Using GPAW with PBE, we locate the biaxial strain in the (001) plane at which Ge2N2O (Cmc2_1) reaches a minimum direct gap of 2.40 eV to within 0.01 eV. The available settings are limited to 0, +0.5, +1 and +1.5 %.

We start at 0 % and obtain 2.66 eV.

The result at the extreme setting exceeds the target, which leaves settings on a single side. Of these, +1 % is the next to run, and it returns 2.49 eV.

The last two runs define a straight line that meets the target at about +1.53 %. We therefore calculate at +1.5 %, the nearest option, which gives 2.40 eV.

This satisfies the tolerance, and the search concludes.